Crystals that contain arsenic: search by elastic constant C33

Which of the 9 crystals that contain arsenic has an elastic constant C33 of 63.5 GPa, to within 3.0 GPa? Calculations with SevenNet-0 in SevenNet 0.13.0 answer this, taking one candidate at a time. For each candidate, the volume per atom is available from earlier calculations. The values are these:

| candidate | structure | volume per atom (Å³) |
|---|---|---|
| GaIn2Sb2As | P3m1 | 32.051 |
| Rb4AsF | R-3m | 34.352 |
| GaIn4AsP4 | R3m | 25.859 |
| GaInAs2 | P-4m2 | 26.652 |
| Al4SbAsP2 | P-42m | 23.279 |
| Al4SbAs2P | P3m1 | 24.258 |
| AlB2AsP2 | I-4m2 | 15.072 |
| Al6AsP5 | P3m1 | 21.254 |
| In3TlAs4 | P3m1 | 30.448 |

For crystals that contain arsenic, earlier results indicate that the elastic constant C33 is mostly lower where the volume per atom is larger. The search uses this as a guide.

The first run, on Rb4AsF, yields 34.2 GPa. The result falls short of the target. The next candidate has a smaller volume per atom: GaIn2Sb2As (32.051 Å³), giving 61.4 GPa. With this result the crystal matches the target of 63.5 GPa within the tolerance, and the search stops.